To find a crystal among 11 crystals that contain tantalum with a Debye temperature of 626.4 K (within 10.0 K), candidates were calculated one after another at the HSE06 level using the unnamed plane-wave code.

From earlier calculations, the mean nearest-neighbour distance is available for all candidates. These values are listed below.

| candidate | structure | mean nearest-neighbour distance (Å) |
|---|---|---|
| TaC | rock salt | 2.2244 |
| TaNb2Mo3 | P4/mmm | 2.7730 |
| Ta4NiPt | I422 | 2.6193 |
| Ta2Al3Ni | P6_3/mmc | 2.5744 |
| TaV2N3 | R32 | 2.0873 |
| TaW2Mo3 | P4/mmm | 2.7326 |
| TaN | WC type | 2.2189 |
| KBaTa2O6 | Fm-3m | 2.1847 |
| TaCu2 | P6/mmm | 2.5120 |
| Ta3MoC4 | Pmmm | 2.2023 |
| Ba2TiTaO6 | Fm-3m | 2.1833 |

The choice among the candidates is guided by earlier results for crystals that contain tantalum, in which a larger mean nearest-neighbour distance mostly came with a lower Debye temperature.

We began with TaV2N3, whose Debye temperature comes out as 827.7 K.

With the result above the target, we turned to TaCu2, whose mean nearest-neighbour distance of 2.5120 Å is larger, and found 364.8 K.

A linear estimate from the last two results places the target near a mean nearest-neighbour distance of 2.2720 Å. The closest remaining candidate is TaC, with 2.2244 Å. It gives 609.6 K.

On a linear estimate, the target should be met at a mean nearest-neighbour distance near 2.2047 Å. Ta3MoC4, with a mean nearest-neighbour distance of 2.2023 Å, is the nearest of the remaining crystals and gives 633.2 K.

This crystal is therefore the one that was looked for, and the search ends after four runs.